A density of 12.00 g/cm³, to within 0.30 g/cm³, is wanted from among 11 crystals of three elements. The density is worked out in VASP 6.6.1 with PBEsol, one crystal at a time. Known in advance for every candidate is its mean atomic mass, given here.

<table>
<tr><th>candidate</th><th>mean atomic mass (u)</th></tr>
<tr><td>Hf5B4N (R-3m)</td><td>94.97</td></tr>
<tr><td>BaIr2Bi2 (I4/mmm)</td><td>187.95</td></tr>
<tr><td>ScTiN2 (R-3m)</td><td>30.21</td></tr>
<tr><td>ScMnC2 (R-3m)</td><td>30.98</td></tr>
<tr><td>LuYN2 (P4/mmm)</td><td>72.97</td></tr>
<tr><td>Zr2HfO6 (Immm)</td><td>50.77</td></tr>
<tr><td>CdBi2O6 (C2/m)</td><td>69.60</td></tr>
<tr><td>CrFeNi2 (Pmmm)</td><td>56.31</td></tr>
<tr><td>Cu3PS4 (Pm)</td><td>43.73</td></tr>
<tr><td>NbSn2Te6 (C2/m)</td><td>121.77</td></tr>
<tr><td>NiIrSi2 (P4mm)</td><td>76.77</td></tr>
</table>

Among crystals of three elements, a higher mean atomic mass has mostly gone with a higher density in earlier results. The search uses this as a guide, within crystals of three elements.

Starting with NiIrSi2, the result is 10.13 g/cm³. That is too low, so next comes a crystal with a higher mean atomic mass: NbSn2Te6, at 121.77 u. It gives 6.91 g/cm³. Against the rule of thumb, NbSn2Te6 ends up further from the target. Clearly mean atomic mass is not the only factor. The search goes on. Since the value is too low, BaIr2Bi2 is chosen for its higher mean atomic mass of 187.95 u. Its result is 12.24 g/cm³. This crystal is the one sought. The search is complete after three runs.